### Finding a target minimum direct gap among crystals that contain gallium

14 crystals that contain gallium. Looking for a minimum direct gap of 2.722 eV (within 0.100 eV). One calculation per candidate, LDA in FLEUR MaX-R8.1. Structures were relaxed beforehand with a different method, PBE.

Mean atomic mass for all candidates, known beforehand:

| candidate | mean atomic mass (u) |
|---|---|
| ScAlGaN3 (Imm2) | 30.6 |
| GaAl3N4 (P3m1) | 25.8 |
| AlGaCu2O4 (P-3m1) | 36.0 |
| AlGaIn2O6 (P-6m2) | 42.2 |
| GaCuO2 (P6_3/mmc) | 41.3 |
| SrGaGeH (P3m1) | 57.7 |
| LiGaO2 (P6_3/mmc) | 27.2 |
| GaN (wurtzite) | 41.9 |
| Y2GaInN4 (I-4m2) | 52.3 |
| GaB3P4 (P-43m) | 28.3 |
| ScGa2N3 (P6_3mc) | 37.7 |
| LuAl2GaO6 (R3) | 39.5 |
| GaAlP2 (R3m) | 39.7 |
| Al2Ga2SbAs3 (Cm) | 67.5 |

Among crystals that contain gallium, earlier results link a higher mean atomic mass to a smaller minimum direct gap in most cases. The choice follows this.

Started with GaCuO2. Got 1.400 eV. Too low a result points to a lower mean atomic mass, and GaAl3N4, at 25.8 u, is calculated next, yielding 3.199 eV. Linear estimate for mean atomic mass: 29.9 u. ScAlGaN3 is closest among those left, with 30.6 u. Value 1.932 eV. Linear estimate: mean atomic mass near 27.6 u. Nearest remaining candidate is LiGaO2, at 27.2 u. Got 2.711 eV. So this crystal meets the target of 2.722 eV. Search finished after four runs.